A series of SevenNet-0 calculations with SevenNet was used to identify the share of Mg replaced by Cd at which the bulk modulus of MgZnO2 (P3m1) comes to 124 GPa, within 1 GPa. Calculations are available only at the following settings: 0, 33.3, 66.7 and 100 %.

The search started at 33.3 % with a result of 118 GPa. The result is too low. Because one run does not reveal the trend, a further calculation at 66.7 % was carried out, giving 112 GPa.

The previous change moved the value away from the target. A run on the opposite side, at 0 %, yields 124 GPa. With the target of 124 GPa reproduced within the tolerance, the search is complete.